Calculations with PBE, run in VASP, are used to find the strain along [0001] under uniaxial stress that brings the band gap of Ba2LaTaO6 (R-3) to 3.545 eV, allowing 0.005 eV either way. The choice is limited, as the calculations can be carried out only at -2.25, -1.5, -0.75 and 0 %.

At 0 %, the starting point, the result is 3.657 eV. The search began at an extreme setting, and the result came out too high. That leaves settings on one side only. Trying -0.75 % next gives 3.615 eV. A linear estimate from the last two runs points to roughly -2.00 %, so the next run is at -2.25 %, the nearest available, giving 3.547 eV. Close enough to the target of 3.545 eV, that result ends the search.